## Finding the pressure that gives GaB3As2N2 (Pmm2) a chosen minimum direct gap

The question is which pressure brings the minimum direct gap of GaB3As2N2 (Pmm2) to 0.544 eV, within 0.020 eV. Runs with optB88-vdW in VASP 6.6.1 are used to find it. Structural relaxation preceded these calculations and was done with rev-vdW-DF2. Each calculation must use one of the settings 0, 2, 4 and 8 GPa. Settings outside this list are not available.

At 0 GPa, the result is 1.051 eV. The first run was made at an extreme setting. Its result was too high. This left only the settings on one side as candidates. The next choice was 4 GPa, which gave 0.715 eV.

A larger step in the same direction is needed. The run at 8 GPa gives 0.556 eV. This value is within the tolerance. The search ends after three runs.